Search over pressure for a target minimum direct gap of LiNbO3 (R-3c)

For LiNbO3 (R-3c), the pressure is sought at which the minimum direct gap equals 2.69 eV to within 0.01 eV. The runs were made in SIESTA with PBE. Prior to these calculations, all structures were relaxed with PBEsol. The choice of setting is confined to 0, 3, 6 and 9 GPa, as runs cannot be performed anywhere else.

A first run was made at 0 GPa, giving 2.60 eV.

The first run was made at an end of the available range, and the value obtained was too low. Only settings on one side therefore remain, and 6 GPa is used next. A value of 2.66 eV is obtained.

According to a straight line through the last two points, the target lies at about 9.0 GPa. A run at the nearest setting, 9 GPa, yielded 2.69 eV.

The value is accepted, since it falls within the tolerance of the target. The search ends after three runs.

The table below lists every run described above, in chronological order.

```
pressure (GPa)  minimum direct gap (eV)
0                                  2.60
6                                  2.66
9                                  2.69
```